Finding the pressure that gives MnNi (CsCl type) a chosen maximum zone-centre phonon frequency without LO shift

We want the maximum zone-centre phonon frequency without LO shift of MnNi (CsCl type) to equal 353 cm⁻¹, within 2 cm⁻¹. The setting we vary is the pressure. Each run is an MEAM calculation in LAMMPS. Keep in mind that only a few settings are available. They are 0, 5, 10 and 15 GPa.

We begin at 10 GPa. The first run gives 340 cm⁻¹. The value falls short of the target. To learn which way to go, we need another point. At 5 GPa we obtain 326 cm⁻¹. The last two runs define a straight line. That line hits the target near 14.6 GPa. We run at 15 GPa, the nearest setting, and obtain 352 cm⁻¹. That is what we wanted. The target of 353 cm⁻¹ is reached within the tolerance, and the search ends after three runs.